Let's search 13 crystals of space group Cmm2 for one whose bulk modulus comes to 254.5 GPa, within 9.0 GPa, calculating one candidate at a time with PET-OMat-S in UPET. So we start from what earlier calculations give for the formation energy of each candidate:

```
candidate     formation energy (eV/atom)
TaW2Mo                             -0.06
ZrFe3Mo3Si6                        -0.33
NbCu3Te2S2                         -0.30
Si5Sn2Pb                            0.24
TaCuAg2Te2S2                       -0.43
ZrFe3Mo3Ge6                        -0.19
Cu2AuAsSe2S2                       -0.07
Mg3Zn2Hg3Se8                       -0.71
Fe7NiB4                            -0.29
TiTaW2                             -0.01
Ca3CdI2N2                          -0.84
NbW2Mo3                            -0.03
Nb3W4Mo                            -0.02
```

Earlier results for crystals of space group Cmm2 show that those with a higher formation energy mostly have a higher bulk modulus, so we use that to choose.

The search opens with Mg3Zn2Hg3Se8, with a bulk modulus of 45.8 GPa.

The result lies below the target. The next candidate therefore has a higher formation energy, namely NbW2Mo3 at -0.03 eV/atom, and gives 249.8 GPa.

This is the crystal that meets 254.5 GPa, and we stop.